The target is a density of states near the Fermi level of 0.390 states/eV per atom, with a tolerance of 0.010 states/eV per atom, and the candidates are 11 crystals of space group R3. Their density of states near the Fermi level is calculated individually with optB88-vdW in VASP. The crystal structures had previously been relaxed with PBEsol. The following table lists the candidates together with the mean atomic mass of each, already known.

| candidate | mean atomic mass (u) |
|---|---|
| MnCo3Ge3Pb | 82 |
| GaCo4Ge3 | 65 |
| Co3PtSi4 | 61 |
| InCo4Ge3 | 71 |
| Si7Ge | 34 |
| ZnCo4Ge3 | 65 |
| Co3RuSi4 | 49 |
| AlCo4Ge3 | 60 |
| MnCo3Si3Pb | 65 |
| MnCo3Sn3Pb | 99 |
| Co3NiSi4 | 43 |

Among crystals of space group R3, a higher mean atomic mass has mostly gone with a higher density of states near the Fermi level in earlier results, and the choice is made accordingly. MnCo3Ge3Pb is calculated first and gives 0.695 states/eV per atom. Since the value is too high, the search moves to a lower mean atomic mass and takes AlCo4Ge3 (60 u), which yields 0.697 states/eV per atom. Against the expected tendency, AlCo4Ge3 lies further from the target than the previous candidate. The mean atomic mass is thus not the only factor, and the search goes on. Being above the target, the result points to a crystal with a lower mean atomic mass. For Co3NiSi4, with 43 u, the calculation gives 0.384 states/eV per atom. With this result the search among the crystals is complete, after three runs.